### A crystal with the wanted shear modulus among crystals of space group P-3m1 that contain iridium

The task is to find, among 9 crystals of space group P-3m1 that contain iridium, one with a shear modulus of 88.7 GPa within 2.0 GPa. The shear modulus is calculated with PET-OMAD-S in UPET, candidate by candidate.

Known mean nearest-neighbour distance of the candidates, from earlier calculations:

```
candidate  mean nearest-neighbour distance (Å)
Cu2Ir                                     2.54
Ir3Si2                                    2.41
Al3CoIr2                                  2.51
Y3AgIr2                                   2.95
Sc3Ag2Ir                                  2.82
Y3Ag2Ir                                   2.99
Sc3AgIr2                                  2.79
IrRu                                      2.63
Al3Co2Ir                                  2.46
```

Earlier results show that for crystals of space group P-3m1 that contain iridium the mean nearest-neighbour distance and the shear modulus mostly move in opposite directions: a larger mean nearest-neighbour distance, a lower shear modulus. The choice follows this rule.

Ir3Si2 comes first and gives 96.0 GPa. Above target. The next candidate, Al3Co2Ir, has a larger mean nearest-neighbour distance of 2.46 Å and gives 100.9 GPa. Al3Co2Ir goes against the expected trend and lands further from the target, so more than mean nearest-neighbour distance matters here. The search continues. Since the value is too high, we pick Al3CoIr2, whose mean nearest-neighbour distance is larger at 2.51 Å. The result is 99.9 GPa. This is too high, so next is a crystal with a larger mean nearest-neighbour distance: Cu2Ir, with 2.54 Å. It gives 88.0 GPa. This is the crystal that was looked for, and the search ends.